Among 14 crystals that contain nitrogen, a crystal is sought whose mean nearest-neighbour distance equals 2.26 Å to within 0.03 Å. Candidates are calculated one after the other with r2SCAN+D3(BJ) in the unnamed code. The mean atomic mass of each candidate is already known and is listed below.

| candidate | structure | mean atomic mass (u) |
|---|---|---|
| InN | wurtzite | 64.41 |
| NbMoN2 | P-6m2 | 54.22 |
| H3C4S2NO | P-1 | 13.20 |
| VMoN2 | P-6m2 | 43.73 |
| HfVN2 | P4/mmm | 64.36 |
| HfN | rock salt | 96.25 |
| WMoN2 | P-6m2 | 76.95 |
| Al3BSb2N2 | Pm | 45.41 |
| In3BSb2N2 | Pm | 78.35 |
| AlN | wurtzite | 20.49 |
| H2C5S2BrN2 | P2_1/c | 19.51 |
| Ga3BSb2N2 | Pm | 61.44 |
| Te2H3C4NO | P-1 | 30.57 |
| TaMoN2 | P-6m2 | 76.23 |

For crystals that contain nitrogen, earlier results indicate that the mean nearest-neighbour distance is mostly larger where the mean atomic mass is higher. The choice of the next candidate follows this.

Starting with AlN, the calculation gives a mean nearest-neighbour distance of 1.88 Å. With the value too low, Al3BSb2N2 is chosen next for its higher mean atomic mass of 45.41 u. Its result is 1.98 Å. The result lies below the target. Moving to a higher mean atomic mass, the next candidate is InN, at 64.41 u, and it gives 2.15 Å. A straight line through the last two results puts the target at a mean atomic mass of about 76.70 u. WMoN2 comes nearest among those left, at 76.95 u. It gives 2.16 Å. As the value falls short of the target, the next candidate is chosen with a higher mean atomic mass. This is In3BSb2N2 (78.35 u), which yields 2.18 Å. This is too low, so a crystal with a higher mean atomic mass is taken next: HfN, whose mean atomic mass is 96.25 u. It gives 2.26 Å. Having reached the target after six runs, the search ends with this crystal.